Target minimum direct gap within a set of crystals of space group Pnma that contain carbon

Using r2SCAN+D3(BJ) in the unnamed plane-wave code, we calculate the minimum direct gap of 9 crystals of space group Pnma that contain carbon one by one until one reaches 1.20 eV within 0.05 eV. Earlier calculations have already provided the volume per atom of every candidate:

```
candidate  volume per atom (Å³)
CS2                      25.964
H4CN2O                    7.905
H4CSN2                   10.449
TeH4CN2                  13.593
Se2C                     29.223
Te2C                     34.857
H9C14I                   11.085
SeC2S2N2                 19.206
H4SeCN2                  11.660
```

In earlier results for crystals of space group Pnma that contain carbon, the minimum direct gap is mostly smaller where the volume per atom is larger. This is used to pick candidates.

The first calculation, for SeC2S2N2, gives 2.59 eV. Too high. We move to a larger volume per atom and take Se2C (29.223 Å³), which gives 2.49 eV. Since the value is too high, we pick Te2C, whose volume per atom is larger at 34.857 Å³. The result is 1.17 eV. That matches the target of 1.20 eV, so this crystal is the one sought. The search ends after three runs.